Target for Ti4Si7Ge (C2): density of 4.45 g/cm³, tolerance 0.01 g/cm³. The setting varied is strain along [001] under uniaxial stress. Calculations use r2SCAN in VASP. The grid of settings is fixed at 0, +1, +2 and +3 %, so every run has to use one of these.

Run 1: 0 %, result 4.49 g/cm³. As stretching a crystal usually lowers its density, a value that is too high calls for a step toward +2 %. That run gives 4.42 g/cm³. Straight-line estimate: +1.1 %. Next run at +1 %, the nearest available, returns 4.45 g/cm³. This result is close enough to 4.45 g/cm³, and the search ends.